## Adjustment of biaxial strain in the (110) plane to reach a set maximum zone-centre phonon frequency without LO shift for LiCl (rock salt)

The question was at which biaxial strain in the (110) plane the maximum zone-centre phonon frequency without LO shift of LiCl (rock salt) would be 197 cm⁻¹, with a tolerance of 1 cm⁻¹. It was answered by runs with PBEsol in Quantum ESPRESSO 7.5. The runs were restricted to the following settings: 0, +0.8, +1.6 and +2.4 %.

Starting at +1.6 %, the calculation returned 201 cm⁻¹. The result exceeded the target, but one run alone did not indicate the direction. A second run at +2.4 % gave 197 cm⁻¹. With this value inside the tolerance, the search was complete after two runs.